The target is an electron affinity of 4.2 eV, within 0.1 eV. The candidates are 11 films that contain sulfur. One candidate at a time is calculated with PBE+D3 in CP2K. Before these calculations, all structures were relaxed with PBE. The following table shows the band gap for each candidate. The values come from earlier calculations.

| candidate | crystal structure | film | band gap (eV) |
|---|---|---|---|
| CdS(10-10) | wurtzite | 10.9 Å | 1.46 |
| NaLiAl2S4(11-20) | P3m1 | 9.6 Å | 2.23 |
| Cd3HgSe2S2(010) | Cm | 10.8 Å | 1.19 |
| Cd5Te2Se2S(11-20) | R3m | 4.5 Å | 2.04 |
| CuSbS2(010) | Pnma | 3.8 Å | 0.77 |
| GaInS3(010) | Cm | 7.7 Å | 1.87 |
| ZnS(10-10) | wurtzite | 10.0 Å | 2.23 |
| Cd5Te4S(11-20) | R3m | 4.6 Å | 2.07 |
| Zn6Cd2TeS7(11-20) | – | 8 Å, Te at the surface | 2.26 |
| Si5S2O8(001) | – | 9 Å, S at the surface | 2.83 |
| La2SO2(11-20) | P-3m1 | 4.1 Å | 2.80 |

The choice of candidate follows a rule for films that contain sulfur. In earlier results, a larger band gap mostly came with a smaller electron affinity. The calculation for La2SO2(11-20) comes first. Its electron affinity is 1.7 eV. The result falls short. Next comes CuSbS2(010), with a smaller band gap of 0.77 eV. The calculation gives 4.2 eV. This is the crystal sought. The search stops after two runs.